Locating the shear strain between [0001] and [11-20] at which La3Ti2AlO9 (P-3m1) attains a given mean nearest-neighbour distance

We sought the shear strain between [0001] and [11-20] at which the mean nearest-neighbour distance of La3Ti2AlO9 (P-3m1) reaches 2.0803 Å to within 0.0007 Å, using PBE calculations in VASP 6.6.1. Runs are available at 0, +1.5, +3 and +4.5 % and at no other settings.

The first calculation, at 0 %, gave 2.0851 Å.

An extreme setting was used for the first run, and its value exceeded the target. The remaining candidates therefore all lay to one side of it. Moving to +3 % gave 2.0751 Å.

The last two results, joined by a straight line, point to about +1.4 %. A calculation at the nearest available setting, +1.5 %, gave 2.0804 Å.

With this value inside the tolerance, the search was concluded.